Finding a wanted work function among films that contain phosphorus

This section searches 9 films that contain phosphorus for a crystal with a work function of 4.94 eV, allowing a deviation of 0.07 eV. Calculations with r2SCAN in VASP 6.6.1 are carried out for one candidate after another. Earlier calculations give the mean nearest-neighbour distance of each candidate, as listed in the following table.

```
candidate      crystal structure    film  mean nearest-neighbour distance (Å)
SrZrPI(11-20)                R3m   6.0 Å                               2.7766
Na3P(10-10)             P6_3/mmc  17.1 Å                               2.7768
TaNbAsP(010)                  Pc   4.8 Å                               2.5184
GaP(0001)                   R-3m  19.1 Å                               2.3016
MoP2(010)                 Cmc2_1   5.6 Å                               2.2756
ZrNiP2(100)               P4/nmm   5.4 Å                               2.3673
MoAsP(010)                Cmc2_1  11.5 Å                               2.3711
NbP(110)                  I4_1md   3.5 Å                               2.4571
TaP(110)                  I4_1md   5.9 Å                               2.4587
```

In earlier results for films that contain phosphorus, those with a larger mean nearest-neighbour distance mostly had a smaller work function. The search relies on this trend when choosing candidates. The first candidate is NbP(110), whose work function comes out as 4.23 eV. The result lies below the target, so the search turns to GaP(0001), whose mean nearest-neighbour distance of 2.3016 Å is smaller. Its calculated value is 4.79 eV. This is too low, so the next candidate should have a smaller mean nearest-neighbour distance: MoP2(010), with 2.2756 Å. It gives 4.91 eV. Since this result is within the tolerance of the target value, the search among the candidates is complete.